## Data on Mg2SiGeO6 (R3): volume per atom versus biaxial strain in the (0001) plane

At which biaxial strain in the (0001) plane does the volume per atom of Mg2SiGeO6 (R3) come to 9.44 Å³, within 0.03 Å³? The question was answered with SevenNet-0 calculations carried out in SevenNet 0.13.0. Runs are available at -2, -1, 0, +1 and +2 % and at no other settings, which means the setting in question can only be one of these.

The first run, at 0 %, gives 9.59 Å³. It is known that stretching a crystal usually gives it more volume. With the current value too high, this pointed the search toward -1 %, and the run there gave 9.45 Å³. This lies within the tolerance, so the search ends here after two runs.